Target: a basal-plane product of resistivity and mean free path of 10.55 ×10⁻¹⁶ Ω m² for RhO2 (rutile), within 0.01 ×10⁻¹⁶ Ω m². The setting to vary is the pressure. All runs use r2SCAN in the unnamed code. Only 0, 1.5, 3 and 6 GPa can be used. Other settings are not available for runs.

At 0 GPa, the first calculation gives 10.60 ×10⁻¹⁶ Ω m². No setting lies past the one used first. That first value was too high. The search can therefore move in one direction only. It moves to 3 GPa, which gives 10.52 ×10⁻¹⁶ Ω m². The last two runs define a straight line. It meets the target near 1.9 GPa. The run is made at 1.5 GPa, the nearest setting, and gives 10.55 ×10⁻¹⁶ Ω m². The result meets the target of 10.55 ×10⁻¹⁶ Ω m² within the tolerance. The search stops after three runs.